This entry searches 14 crystals that contain zinc for one with an effective electron mass of 0.195 mₑ, within 0.010 mₑ. Each candidate is calculated in turn with HSE06 in VASP.

Here are the candidates together with their minimum direct gap, as found in earlier calculations.

```
candidate              minimum direct gap (eV)
ZnTe (zinc blende)                       2.167
ZnSiSbP (I2_12_12_1)                     1.110
Mg2ZnCdO4 (P3m1)                         2.266
ZnAlNO (Pmc2_1)                          3.855
ZnSiSbAs (I2_12_12_1)                    1.064
ZnGeO3 (R-3)                             4.636
ZnBeS2 (I-42d)                           4.153
CsZnSb (P-6m2)                           1.147
ZnTe (P6_422)                            1.293
ZnInAsSe (R3m)                           0.974
ZnTe (wurtzite)                          2.194
KLiZnTe2 (I-4m2)                         2.443
Mg2ZnCdSe4 (I-42m)                       2.658
Zn2SeS (P-4m2)                           2.691
```

As a guide, earlier results show that crystals that contain zinc with a larger minimum direct gap mostly have a larger effective electron mass.

1. The search starts with CsZnSb, which gives 0.089 mₑ.
2. The value falls short, so the search turns to KLiZnTe2, whose minimum direct gap is larger at 2.443 eV. Its result is 0.190 mₑ.

That is close enough to 0.195 mₑ, which makes this the crystal the search was after.